# Screening crystals of space group R3m for a target effective electron mass

Among 15 crystals of space group R3m, the one with an effective electron mass of 0.094 mₑ, within 0.020 mₑ, was sought by calculating one candidate after another with GLLB-SC in GPAW. The calculations start from structures that had already been relaxed with PBEsol.

The following table gathers the band gap of the candidates, taken from earlier calculations.

| candidate | band gap (eV) |
|---|---|
| KCNO | 8.82 |
| MgZnSeS | 3.42 |
| NaCNO | 8.23 |
| Ca3AsPO8 | 7.48 |
| HfSiGe4N8 | 3.14 |
| ZrGe2N4 | 1.99 |
| AlInAs2 | 1.35 |
| LiInPI | 1.45 |
| BaSrNF | 3.72 |
| ZnCdTe2 | 1.43 |
| LiCNO | 8.03 |
| GaAlN2 | 4.35 |
| AlBN2 | 5.44 |
| Ti2Pt2SiGe | 1.48 |
| Si3GeSn2N8 | 2.77 |

Since earlier results for crystals of space group R3m mostly pair a larger band gap with a larger effective electron mass, candidates were chosen with this in mind. Starting with GaAlN2, the calculation yields 0.245 mₑ. Being too high, the result leads to Si3GeSn2N8, a candidate with a smaller band gap of 2.77 eV. Its calculation gives 0.243 mₑ. The value is too high, which points to a crystal with a smaller band gap, and AlInAs2, whose band gap is 1.35 eV, yields 0.075 mₑ. This crystal meets the target within the tolerance and ends the search.